Control of the in-plane stress of BaPb3 (R-3m) by the biaxial strain in the (0001) plane

For BaPb3 (R-3m), we search for the biaxial strain in the (0001) plane that gives an in-plane stress of -0.911 GPa, within 0.100 GPa, using PBEsol as implemented in Quantum ESPRESSO. We compute this quantity only at -1.6, -0.8, +0.8 and +1.6 %.

The search begins at -0.8 %, which yields -0.572 GPa.

Because more stretching needs more tensile stress and the present value is too high, we choose -1.6 % as the next setting. It gives -1.173 GPa.

Between -1.6 % and -0.8 %, two adjacent settings, the result passes through the target of -0.911 GPa without either run landing within the tolerance. The better of the two is -1.6 %, at -1.173 GPa. A linear estimate puts the crossing at roughly -1.25 %.